The question is which of 13 crystals that contain yttrium has a band gap of 3.13 eV, within 0.10 eV. The band gap is calculated with PBE in VASP 6.6.1, one candidate at a time.

For each candidate, the mean nearest-neighbour distance was calculated earlier. The table below collects these values.

```
candidate	structure	mean nearest-neighbour distance (Å)
YScIn2N4	Cm	2.31
YFeTe3	cubic perovskite	2.79
NaYC2O6	C2	1.51
YBi2BrO4	P4/mmm	2.43
Na3YMgSe4	P-43m	2.76
YGa3N4	Cmmm	2.15
YCo4Ni	P-6m2	2.50
Y2Ga8Cu	P4/mmm	2.79
Y3Si6N11	P4bm	1.82
YAlO3	cubic perovskite	2.01
SmY2ClO4	P4/mmm	2.37
NdYO3	P3m1	2.32
KYSn2O6	P4/mmm	2.19
```

Earlier results for crystals that contain yttrium show a trend. Those with a larger mean nearest-neighbour distance mostly have a smaller band gap. This guides the choice of candidates.

First, YFeTe3 is tried. Its band gap is 0.00 eV. The last result is too low. A crystal with a smaller mean nearest-neighbour distance is next. This is YAlO3, with a mean nearest-neighbour distance of 2.01 Å. It gives 2.85 eV. A straight line through the last two results puts the target at a mean nearest-neighbour distance of about 1.93 Å. Among those left, Y3Si6N11 comes nearest, at 1.82 Å. It gives 3.08 eV. This crystal is the one sought. The search ends after three runs.